Among 11 crystals that contain gallium, we want one with an effective electron mass of 0.04 mₑ, give or take 0.01 mₑ. The calculations use PBE in Quantum ESPRESSO and treat one candidate per run. The following table gives the minimum direct gap for each candidate, as obtained in earlier calculations.

| candidate | structure | minimum direct gap (eV) |
|---|---|---|
| Ga2In4AsP5 | Pm | 0.3 |
| AlGa2P3O12 | C2 | 4.8 |
| Sc4Al2GaN7 | I4mm | 0.4 |
| LaGaO3 | Imma | 3.4 |
| YGa6InN8 | P-42m | 1.3 |
| Ga3In3WO12 | R3 | 2.2 |
| ZnGa4HgS8 | C2 | 1.6 |
| AlGaInN3 | Cc | 1.6 |
| Sc4GaN5 | C2/m | 1.3 |
| GaBSbP | R3m | 1.1 |
| Al2GaPN2 | P2_1 | 2.6 |

For crystals that contain gallium, earlier results suggest that the effective electron mass is mostly larger when the minimum direct gap is larger. The choice of candidates follows this trend.

We start with Sc4GaN5, which gives 0.31 mₑ. The target lies below this result, so the search continues with Ga2In4AsP5, which has a smaller minimum direct gap of 0.3 eV. It yields 0.04 mₑ. This is the crystal the search was looking for.